To find the pressure giving GaAl3N4 (Pm-3m) a band gap of 2.201 eV (tolerance 0.020 eV), a series of PBE calculations was carried out in GPAW. The crystal structures were relaxed beforehand with PBEsol. Calculations are available only at 0, 3, 6, 9 and 12 GPa.

At 0 GPa, the first calculation gives 1.983 eV. A value below the target from the first run, taken at an end of the range, leaves only one direction open. Next in that direction is 6 GPa, with a result of 2.165 eV. Continuing in the same direction, the next run at 9 GPa gives 2.251 eV. No available setting reaches 2.201 eV within the tolerance. The adjacent settings 6 GPa and 9 GPa give results on either side of it. Setting 6 GPa is the closer, with 2.165 eV, and a linear estimate between the two gives about 7.3 GPa.